## The biaxial strain in the (10-10) plane at which ScFe2 (P6_3/mmc) reaches a target density

The aim was to find the biaxial strain in the (10-10) plane that brings the density of ScFe2 (P6_3/mmc) to 6.27 g/cm³, within 0.02 g/cm³. The calculations used PET-OMat-S in UPET 0.3.1. Runs can be performed at -3, -2, -1 and 0 %, and at no other setting.

At 0 %, the first calculation gave 6.17 g/cm³. So far the result is too low. It is known that stretching a crystal usually lowers its density. The search therefore moves to −1 %. There the value is 6.27 g/cm³. This meets the tolerance. In total, the search required two runs.